Setting the lattice parameter c of GaInN2 (R3m) through the share of Ga replaced by Al

At which share of Ga replaced by Al does the lattice parameter c of GaInN2 (R3m) reach 16.39 Å, within 0.01 Å? Answered by PBEsol calculations in the unnamed code. Settings other than 0, 33.3, 66.7 and 100 % cannot be run.

Start at 33.3 %, giving 16.49 Å. Above target, direction unknown. Second run at 66.7 %: 16.44 Å. The step went the right way but not far enough. 100 % gives 16.39 Å. That meets the target of 16.39 Å within tolerance after three runs. Search complete.

The runs are collected in the table below, earliest first.

```
share replaced (%)  c (Å)
33.3                16.49
66.7                16.44
100                 16.39
```